## Pressure required for a target lattice parameter a in B5As3N2 (Imm2)

Which pressure brings the lattice parameter a of B5As3N2 (Imm2) to 3.053 Å, within 0.004 Å? GFN1-xTB calculations in tblite 0.8.0 are made at several settings to find out. Runs are available only at 0, 4, 8, 12 and 16 GPa.

The run at 0 GPa comes first and gives 3.091 Å.

So far the value was too high. The next setting, 8 GPa, lies on the side indicated by the fact that pressure usually shortens the lattice parameters. Its result was 3.051 Å.

This meets the target of 3.053 Å within the tolerance, and the search stops after two runs.